Search for a chosen minimum direct gap among crystals that contain scandium

A minimum direct gap of 2.93 eV, within 0.10 eV, is sought among 13 crystals that contain scandium. Candidates are calculated one after another with vdW-DF-C09 in SIESTA. The table lists the candidates with their known mean atomic mass.

```
candidate           mean atomic mass (u)
Sc2Zn2S5 (P-3m1)                    42.3
Sc2GaN3 (P-3m1)                     33.6
LaScB2O6 (R-3)                      30.1
YSc2In2N5 (I4mm)                    47.8
MgSc2SiO6 (P-6m2)                   23.8
Sc2GeSb2S7 (P-3m1)                  52.5
ScSb3Te5Se (Pm)                    112.7
ScAlBi2O6 (R3)                      58.6
ScGe2SbSe5 (P3m1)                   78.5
ScGaO3 (R3c)                        32.5
LiScAs2O7 (C2)                      28.5
ScBiO3 (R3c)                        60.4
ScGe2SbTe5 (P3m1)                  105.6
```

Among crystals that contain scandium, a higher mean atomic mass mostly goes with a smaller minimum direct gap, according to earlier results. The search made use of this.

The search begins with ScSb3Te5Se, which gives 0.54 eV. The value is too low. The search moves to a lower mean atomic mass. ScBiO3, with 60.4 u, gives 2.92 eV. This crystal is therefore the one sought.